Strain along [0001] under uniaxial stress and the density of CrSi2 (P6_422): locating a target value

The task is to find the strain along [0001] under uniaxial stress at which CrSi2 (P6_422) has a density of 5.020 g/cm³. A deviation of 0.007 g/cm³ is allowed. Each run is a calculation with PBE, done in VASP 6.6.1. Calculations are available only at -1.2, 0, +1.2 and +2.4 %.

We start at −1.2 %. The result is 5.073 g/cm³. We have a value that is too high. It is known that stretching a crystal usually lowers its density. This points to 0 % as the next setting. That run gives 5.040 g/cm³. A linear estimate from the last two runs gives about +0.7 %. The nearest available setting is +1.2 %. There we get 5.007 g/cm³. The search ends without a match. The results for 0 % and +1.2 % lie on either side of 5.020 g/cm³. Both miss the tolerance. We report +1.2 %, which comes closest with 5.007 g/cm³. Drawing a straight line between the two results gives about +0.7 % for the target.